Tuning the minimum direct gap of BaZr2PbO6 (Pmm2) by biaxial strain in the (001) plane

For BaZr2PbO6 (Pmm2), the biaxial strain in the (001) plane is adjusted until the calculated minimum direct gap lies within 0.010 eV of 3.876 eV. All runs use r2SCAN in VASP. Calculations are available only at the following settings: 0, +1, +2 and +3 %.

The search begins at 0 %, where the value obtained is 4.058 eV.

An extreme setting was used first and gave a value above the target. The search is thus confined to the settings on the opposite side, of which +1 % is taken next. It yields 3.965 eV.

The linear estimate based on the last two runs is +2.0 %. At +2 %, the nearest setting available, the result is 3.877 eV.

The deviation from 3.876 eV is within the tolerance. The search is complete after three runs.